At which thickness of a film with (100) faces does the mean nearest-neighbour distance of WO3 (P4/ncc) reach 1.791 Å, within 0.002 Å? Calculations with PET-OMAD-S in UPET 0.3.1 answer this. Calculations can be done at 5.3, 8, 10.7 and 13.4 Å and at no other setting.

Starting at 5.3 Å, the result is 1.767 Å. A value that is too low at the outermost setting leaves a single direction open. The search therefore continues with 8 Å and obtains 1.781 Å.

Moving in the same direction, since the last step did not go far enough, the next run at 10.7 Å yields 1.792 Å. With this value the target of 1.791 Å is met, and no further run is needed.